Finding a target formation energy among crystals that contain tantalum

Target: a formation energy of -0.84 eV/atom, within 0.09 eV/atom, among 11 crystals that contain tantalum. Calculations are PBEsol in VASP, one candidate per run. I collected the mean nearest-neighbour distance of the candidates from earlier calculations:

| candidate | mean nearest-neighbour distance (Å) |
|---|---|
| Ta2NbWO8 (P-1) | 1.9997 |
| TiTaGe2 (Amm2) | 2.6994 |
| KTaO3 (Cmcm) | 2.0249 |
| KTaO3 (cubic perovskite) | 2.1604 |
| Ta2SN (Amm2) | 2.1606 |
| Ta2SiS (Amm2) | 2.4367 |
| LuTaPb2O6 (P4/mmm) | 2.1696 |
| Ta2Ga3 (P4/m) | 2.6316 |
| Ta2Nb4S15 (Cm) | 2.3762 |
| Zr3Ta4C7 (R3m) | 2.2518 |
| TaVTe2 (R-3m) | 2.7575 |

Earlier results for crystals that contain tantalum show that those with a larger mean nearest-neighbour distance mostly have a higher formation energy. I use this to choose the next candidate.

First run: LuTaPb2O6, with a formation energy of -2.31 eV/atom.

Too low. I moved to Ta2SiS, whose mean nearest-neighbour distance is larger (2.4367 Å), and got -0.23 eV/atom.

Linear estimate: mean nearest-neighbour distance about 2.3584 Å. Nearest remaining: Ta2Nb4S15, 2.3762 Å. Result: -0.74 eV/atom.

Too high. I moved to Zr3Ta4C7, whose mean nearest-neighbour distance is smaller (2.2518 Å), and got -0.81 eV/atom.

Good enough: this crystal meets the target, and it took four runs.